We're looking among 10 crystals of three elements for one with a mean nearest-neighbour distance of 1.99 Å, to within 0.02 Å. We work through them one by one, using r2SCAN+D3(BJ) in VASP.

Here's the mean atomic mass of each candidate, which we already know:

| candidate | mean atomic mass (u) |
|---|---|
| GaIn3Se4 (P3m1) | 91.3 |
| ZrSn3S8 (P-3m1) | 58.7 |
| BeBrCl (Ima2) | 41.5 |
| WTeS (P-6m2) | 114.5 |
| Si4GeC3 (P-43m) | 27.6 |
| W2TeS3 (C2/m) | 98.6 |
| Hf2CO2 (I4/mmm) | 80.2 |
| In2SeS (P3m1) | 85.2 |
| PHF2 (P2_12_12_1) | 17.5 |
| Cu2WS4 (I-42m) | 62.7 |

Earlier results for crystals of three elements show that those with a higher mean atomic mass mostly have a larger mean nearest-neighbour distance. We can use that to guide the choice.

1. We begin with PHF2 and get a mean nearest-neighbour distance of 1.51 Å.
2. Too low. Next is ZrSn3S8, whose mean atomic mass is higher at 58.7 u, and it gives 2.57 Å.
3. From a straight line through the last two results, the target sits at about 36.2 u in mean atomic mass. Nearest of the remaining candidates is BeBrCl (41.5 u), which gives 2.08 Å.
4. The linear estimate from the last two results says mean atomic mass should be about 38.3 u. We take Si4GeC3, with 27.6 u, the closest left, and get 1.99 Å.

This crystal fits, and the search ends after four runs.